Mean nearest-neighbour distance of Co2Ni2Pd (R-3m) as a function of pressure

Calculations with MACE-MPA-0 in MACE are used to identify the pressure that brings the mean nearest-neighbour distance of Co2Ni2Pd (R-3m) to 2.4491 Å, within 0.0030 Å. Calculations can be performed only at the following settings: 0, 5, 10 and 20 GPa.

A first calculation is carried out at 0 GPa and returns 2.4816 Å. It is known that pressure usually brings the atoms closer together. As the value at this stage is too high, the search proceeds to 10 GPa, which gives 2.4483 Å. This agrees with the target within the tolerance, so no further calculation is required.